Searching crystals of space group P4/mmm for a wanted density

The task was to find a crystal with a density of 8.415 g/cm³, within 0.100 g/cm³, among 10 crystals of space group P4/mmm. Calculations used PBE in VASP, one crystal after another. The table below lists the known mean atomic mass of each candidate.

| candidate | mean atomic mass (u) |
|---|---|
| ZrAl2PbO6 | 44.84 |
| SrCaCo2O4 | 38.70 |
| Ga2RhRu | 85.86 |
| CaGeSn2O6 | 44.61 |
| Al4Co2NiPt | 59.95 |
| MnCuAg2 | 83.56 |
| TiMnPb2O6 | 61.32 |
| Li4SeS | 23.13 |
| LaTiSeO2 | 59.55 |
| WSO6 | 38.99 |

Earlier results for crystals of space group P4/mmm showed a pattern. Those with a higher mean atomic mass mostly had a higher density. This guided the choice.

The first candidate was Al4Co2NiPt. Its density came out as 7.959 g/cm³. This was too low. We picked TiMnPb2O6, with a higher mean atomic mass of 61.32 u. The result was 8.435 g/cm³. This was the one. It met the target of 8.415 g/cm³, and the search ended after two runs.